At which biaxial strain in the (111) plane does the minimum direct gap of Mg3ZnTe4 (P-43m) reach 2.03 eV, within 0.02 eV? Calculations with MS1 in VASP answer this. Only the values 0, +1.5, +3 and +4.5 % can be sampled in the calculations.

The starting point is 0 %. It gives 2.34 eV. Run one used the outermost setting, and the value came out too high. The remaining settings are all on one side. The search moved to +1.5 %. This run gave 2.19 eV. From a straight line through the last two points, the target lies at about +3.1 %. The run at +3 % gives 2.03 eV. This meets the target of 2.03 eV within the tolerance. The search ends.